Question: which biaxial strain in the (010) plane gives Ti3NbO8 (Pmm2) an in-plane stress of 2.068 GPa, to within 0.500 GPa? Runs with VASP 6.6.1 at the r2SCAN level settle it. Runs are available only at -2.4, -1.2, +1.2 and +2.4 %.

The run at -2.4 % comes first and gives -4.820 GPa.

-1.2 % is run next, because the value is too low and more stretching needs more tensile stress. It gives -2.398 GPa.

A linear estimate from the last two runs puts the target at about +1.0 %, so we run the closest setting, +1.2 %, and get 2.298 GPa.

That is within tolerance, so no further run is needed. The search took three runs.